W (bcc): mean nearest-neighbour distance against share of W replaced by Au

At which share of W replaced by Au does the mean nearest-neighbour distance of W (bcc) reach 2.849 Å, to within 0.004 Å? Calculations with PET-OMat-S in UPET answer this. Calculations are limited to 0, 37.5, 62.5, 87.5 and 100 %.

The first run, at 37.5 %, gives 2.786 Å. That is too low, and one run does not show which way to go. A second run at 0 % gives 2.759 Å.

Further from the target than before. Reversing direction, the run at 62.5 % gives 2.814 Å. That moved towards the target without reaching it, so the next run goes further, to 87.5 %. It gives 2.850 Å. The result is within the tolerance. The search is complete after four runs.